This search goes through 11 crystals that contain sulfur to find one with a minimum direct gap of 0.9 eV within 0.1 eV. The calculations use LDA in GPAW 26.7.0, one crystal at a time. Before these calculations, all structures were relaxed with PBEsol. Each candidate's mean atomic mass, which is known beforehand, is given below.

```
candidate   structure  mean atomic mass (u)
In2SeS         Pmn2_1                  85.2
CdS          wurtzite                  72.2
Mg4Se3S          P3m1                  45.8
HfSnS4           Imma                  70.9
ZnHgSeS          P3m1                  94.3
Ag6SbPS6           R3                  70.9
HfTiS4          P-4m2                  59.1
Al2In2SeS3         Pm                  57.3
MgS            P6_3mc                  28.2
RbYSO            Pmm2                  55.6
Nb2ZnCdS7          C2                  53.5
```

Among crystals that contain sulfur, a higher mean atomic mass has mostly gone together with a smaller minimum direct gap in earlier results. The search uses this as a guide. For Mg4Se3S, the first crystal calculated, the result is 2.5 eV. To bring the value down, we go to a higher mean atomic mass. The candidate CdS, at 72.2 u, gives 0.9 eV. Since this is within the tolerance of the target, no further crystals need to be examined.